It is to be determined at which share of Se replaced by Bi a lattice parameter c of 9.466 Å ± 0.020 Å is obtained for ZrSe3 (P2_1/m). PET-MAD-S 1.6+D3(BJ) calculations are run in UPET for this. Runs can be performed at the following settings only: 0, 4.17, 8.33 and 16.67 %.

The search is started at 16.67 %, where 10.140 Å results. Too high a value was returned by the first run, made at an extreme setting. This left settings on a single side, of which 4.17 % was taken next. It gave 9.464 Å. The search ends at 4.17 %, where 9.464 Å is obtained, after two runs.